### Finding the biaxial strain in the (0001) plane that gives Al3Ga2As2P3 (R3m) a wanted minimum direct gap

The task in this entry is to find the biaxial strain in the (0001) plane at which the minimum direct gap of Al3Ga2As2P3 (R3m) comes to 1.327 eV, with a tolerance of 0.010 eV. I use PBE in VASP 6.6.1. Only the settings -1.5, -0.75, 0, +0.75 and +1.5 % are open to calculation.

Beginning with 0 %, I get 1.197 eV.

The value is below the target. A single run does not tell me the direction, so I try +0.75 % next and get 1.122 eV.

The linear estimate through the last two points is -1.30 %. Taking the nearest available setting, -1.5 %, I obtain 1.323 eV.

This is within the tolerance, so I stop here.

The table below gathers every run from this entry, in the order I carried them out.

| strain (%) | minimum direct gap (eV) |
|---|---|
| 0 | 1.197 |
| 0.75 | 1.122 |
| -1.5 | 1.323 |